# Setting the strain along [0001] under uniaxial stress for a target volume per atom in HfTi3N4 (R-3m)

Which strain along [0001] under uniaxial stress brings the volume per atom of HfTi3N4 (R-3m) to 10.05 Å³, give or take 0.01 Å³? Runs with PET-MAD-S 1.6 in UPET settle it. The available runs cover -1, 0, +1 and +2 % and nothing in between.

Starting from 0 %, the calculation gives 10.08 Å³. So far the result is too high, and stretching a crystal usually gives it more volume. That points the search toward -1 %, where the value becomes 10.04 Å³. With the target reached within the tolerance, no further runs are needed. In total the search took two runs.